At which biaxial strain in the (001) plane does the minimum direct gap of AlSb (zinc blende) come to 1.930 eV, within 0.030 eV? This is determined below with HSE06 in VASP 6.6.1. The calculations were carried out on structures that had already been relaxed with PBEsol. The settings considered here are restricted to 0, +1.5, +3 and +4.5 %.

At 0 %, a value of 2.390 eV is obtained. The first calculation used the setting at one end of the range and gave a value above the target. The search was accordingly restricted to the remaining side, where +3 % yielded 1.923 eV. The target is thus reached within the tolerance, and the search was completed after two runs.